Finding the biaxial strain in the (0001) plane that gives CuRhO2 (R-3m) the volume per atom we want

Our task is to find the biaxial strain in the (0001) plane at which CuRhO2 (R-3m) has a volume per atom of 12.61 Å³, within 0.03 Å³. We shall do this by running SevenNet-0 calculations in SevenNet 0.13.0. You cannot pick any setting you like, though. A run can be carried out at -1.5, 0, +1.5 and +3 % only.

The first run, at -1.5 %, gives 12.00 Å³.

At the moment the value is too low. It helps to recall that stretching a crystal usually gives it more volume. Following this, we choose +1.5 %, and the result is 12.41 Å³.

A straight line through the last two runs reaches the target at about +3.0 %. The nearest setting available is +3 %, which gives 12.62 Å³.

This is near enough to 12.61 Å³, so we stop after three runs.